**Which biaxial strain in the (111) plane puts the density of BaS (rock salt) where we want it**

To find the biaxial strain in the (111) plane that brings the density of BaS (rock salt) to 4.282 g/cm³ (within 0.007 g/cm³), I ran a series of PBE calculations with CP2K 2026.2. For this one, runs can be done at -1.5, -0.75, 0, +0.75 and +1.5 % and nowhere in between.

The first run, at 0 %, gives 4.205 g/cm³. At this point the result is too low. The physics helps here: stretching a crystal usually lowers its density. So -1.5 % is the sensible next step, and it returns 4.279 g/cm³. The result is within the tolerance around the target, which ends the search after two runs.